The question is at which biaxial strain in the (0001) plane the volume per atom of TaV4WC6 (P-6) reaches 10.12 Å³, within 0.02 Å³. I answer it with r2SCAN calculations in VASP 6.6.1. My runs are limited to -1.6, -0.8, 0, +0.8 and +1.6 %.

A first calculation at 0 % yields 9.87 Å³. The value so far is too low. Since stretching a crystal usually gives it more volume, I moved to +0.8 %, which gave 10.00 Å³. A linear estimate from the last two points puts the target near +1.54 %. I ran the closest setting, +1.6 %, and got 10.12 Å³. This is close enough to the target of 10.12 Å³, and the search ends after three runs.